## Target lattice parameter c for LaLuO3 (P-3m1), varying the pressure

For LaLuO3 (P-3m1), the pressure is varied until the lattice parameter c is 11.836 Å within 0.020 Å. Each run is a PBE calculation in VASP 6.6.1. The settings open to us are limited to 0, 1.5, 3 and 6 GPa.

At 1.5 GPa the result is 11.749 Å.
Next run: 0 GPa, chosen because the value is too low and pressure usually shortens the lattice parameters. It gives 11.832 Å.
This is within the tolerance, so the search ends.